We wish to identify which of 10 films with (0001) faces comes within 0.10 eV of an electron affinity of 2.24 eV. Each candidate is calculated separately in GPAW 26.7.0 with WC. The crystal structures used here had previously been relaxed with PBE. The table below lists the band gap of each candidate, as known from earlier calculations.

```json
[
  {"candidate": "Rh2O3(0001)", "crystal structure": "R-3c", "film": "7.0 Å", "band gap (eV)": 0.3},
  {"candidate": "Rb2KBi(0001)", "crystal structure": "–", "film": "12 Å, K at the surface", "band gap (eV)": 0.2},
  {"candidate": "Tl6TeO6(0001)", "crystal structure": "R-3", "film": "11.2 Å", "band gap (eV)": 1.7},
  {"candidate": "SiO2(0001)", "crystal structure": "–", "film": "9 Å, O at the surface", "band gap (eV)": 3.6},
  {"candidate": "SnO2(0001)", "crystal structure": "P3_221", "film": "10.6 Å", "band gap (eV)": 1.7},
  {"candidate": "Ge3N4(0001)", "crystal structure": "P6_3/m", "film": "7.8 Å", "band gap (eV)": 0.7},
  {"candidate": "SrCd2P2(0001)", "crystal structure": "P-3m1", "film": "22.0 Å", "band gap (eV)": 0.6},
  {"candidate": "GeO2(0001)", "crystal structure": "P3_221", "film": "9.6 Å", "band gap (eV)": 3.4},
  {"candidate": "CsRb2Bi(0001)", "crystal structure": "–", "film": "12 Å, Cs at the surface", "band gap (eV)": 0.1},
  {"candidate": "Si(0001)", "crystal structure": "P6_3/mmc", "film": "9.5 Å, H-capped", "band gap (eV)": 0.8}
]
```

For films with (0001) faces, earlier results suggest a simple rule: where the band gap is larger, the electron affinity is mostly larger as well. We let this rule guide the search.

Our starting candidate is Ge3N4(0001), whose electron affinity is found to be 5.29 eV. Since the value is too high, the next candidate should have a smaller band gap. We take CsRb2Bi(0001) (0.1 eV) and find 1.78 eV. A linear estimate from the last two results suggests a band gap of roughly 0.2 eV. Among those left, Rb2KBi(0001) is the nearest, at 0.2 eV. Its result is 2.23 eV. Since the value lies within the tolerance, this is the crystal we set out to find. In total the search required three runs.